The task is to find the biaxial strain in the (100) plane at which Na2PtH4 (I4/mmm) has a minimum direct gap of 2.00 eV, within 0.01 eV. The runs use PBEsol in GPAW. Runs can be made only at -3, -1.5, 0, +1.5 and +3 %. Settings in between cannot be run.

The search begins at 0 %, with a result of 2.06 eV. A second run is needed to find the direction, since the value is too high. At -1.5 % it gives 2.09 eV. The last two runs define a straight line. It hits the target near +3.0 %. The run at +3 %, the nearest setting, gives 2.00 eV. That meets the tolerance, and the search stops after three runs.

The runs described so far are listed below in order.

```
strain (%)  minimum direct gap (eV)
0                              2.06
-1.5                           2.09
3                              2.00
```